A crystal with a chosen bulk modulus from among crystals of space group C222

This section follows a search among 13 crystals of space group C222 for a bulk modulus of 207.0 GPa, within 0.4 GPa, in which the candidates are calculated one at a time with GFN1-xTB in tblite 0.8.0.

The table below gives the mean nearest-neighbour distance of every candidate, taken from earlier calculations.

| candidate | mean nearest-neighbour distance (Å) |
|---|---|
| Si4Ge6SnPb | 2.4996 |
| AlGaInP3 | 2.4255 |
| In6SbAsP4 | 2.6059 |
| AlGa2In2P5 | 2.4393 |
| In3AsP2 | 2.5901 |
| Al4GaInAs6 | 2.4241 |
| AlGa5As6 | 2.4679 |
| Al6AsP5 | 2.3970 |
| AlGaIn4As2P4 | 2.4884 |
| Al4Ga2As4PN | 2.2690 |
| Al2Ga4As5P | 2.4390 |
| Ti8C3N | 2.0934 |
| In6P5N | 2.4654 |

Earlier results for crystals of space group C222 show that those with a larger mean nearest-neighbour distance mostly have a lower bulk modulus. This guides the choice among the candidates. The search starts with AlGaInP3, and the result is 72.0 GPa. Since the result falls short of the target, we turn to a smaller mean nearest-neighbour distance and take Ti8C3N, with 2.0934 Å, which gives 207.3 GPa. With this value inside the tolerance, the crystal in question has been found.